This section traces a search for the share of Zr replaced by Hf at which the volume per atom of ZrTaN2 (P-6m2) equals 11.21 Å³, within 0.01 Å³, based on PBE calculations performed in the unnamed plane-wave code. It should be kept in mind that the calculations were restricted to 0, 33.3, 66.7 and 100 %.

The search opens with a run at 66.7 %, which gives 11.26 Å³. Being above the target, this result calls for a second run to fix the direction. At 33.3 %, the value is 11.30 Å³. Since the value moved in the wrong direction, we turn to 100 %, on the opposite side, which gives 11.21 Å³. With the result now inside the tolerance, the search ends. It required three runs in all.